Screening crystals of space group P4/mmm by band gap

This search asks which of 10 crystals of space group P4/mmm has a band gap of 3.501 eV, within 0.090 eV. We calculate the band gap with HSE06@PBE in GPAW, one candidate at a time. The crystal structures come from an earlier relaxation with PBEsol. The table below lists the mean atomic mass of each candidate, which is already known.

```
candidate  mean atomic mass (u)
NbInSn2O6                 54.11
NbInPb2O6                 71.81
HfAl2PbO6                 53.56
SrZr2SnO6                 48.48
SrZnF4                    38.17
KYZr2O6                   40.64
RbKHg2F6                  63.97
Li4SO                     12.64
NbInGe2O6                 44.90
LuBi2IO4                  97.98
```

This trend holds for crystals of space group P4/mmm in earlier results: as the mean atomic mass gets higher, the band gap mostly gets smaller. It guides which candidate comes next.

First, we calculate SrZr2SnO6 and obtain 4.198 eV.

Too high, so we choose RbKHg2F6, whose mean atomic mass is higher at 63.97 u. Its result is 2.390 eV.

The last two results, joined by a straight line, point to a mean atomic mass of about 54.45 u. Of the candidates left, NbInSn2O6 lies closest with 54.11 u. It gives 2.715 eV.

Since the value is too low, we move to a lower mean atomic mass and calculate HfAl2PbO6 (53.56 u), which yields 3.506 eV.

This is the crystal the search looks for, so the search stops.